# Step by step: matching a target minimum optical phonon frequency among crystals that contain indium

Our goal is a crystal with a minimum optical phonon frequency of 62 cm⁻¹, within 3 cm⁻¹, chosen from 17 crystals that contain indium. The calculations use PET-OMat-S in UPET 0.3.1, and we run them for one candidate at a time.

The table below lists the bulk modulus of each candidate, known from earlier calculations.

| candidate | bulk modulus (GPa) |
|---|---|
| Mg2InAu (Pmm2) | 54 |
| Zr2GaInN4 (Cmmm) | 178 |
| LaInRh2Bi (I4mm) | 79 |
| Ti4AlInC2 (P-6m2) | 130 |
| YSc2InN4 (Cmmm) | 168 |
| GaIn4Sb3As2 (R3m) | 41 |
| ZrInAuPd (P4mm) | 89 |
| ScTaInC (P-6m2) | 116 |
| Mn2InNi4Sb (R-3m) | 133 |
| GaIn2BSb4 (R3m) | 45 |
| InCuSnBi (P3m1) | 39 |
| In3CuSn (Cm) | 48 |
| Al2InAs2N (I-4m2) | 80 |
| AlGa2In3Sb6 (P3m1) | 40 |
| NaLiIn2Se4 (C222_1) | 25 |
| YAlIn2N4 (Pm) | 126 |
| In2Ni3PBr (R3m) | 69 |

Among crystals that contain indium, a higher bulk modulus mostly goes together with a higher minimum optical phonon frequency, as earlier results show. This gives us a useful hint for choosing the next candidate.

The first candidate is GaIn2BSb4. Its minimum optical phonon frequency comes out as 31 cm⁻¹. Too low. So the next pick has a higher bulk modulus. ZrInAuPd, with 89 GPa, gives 61 cm⁻¹. Because this result is within the tolerance, this crystal is the one we were looking for.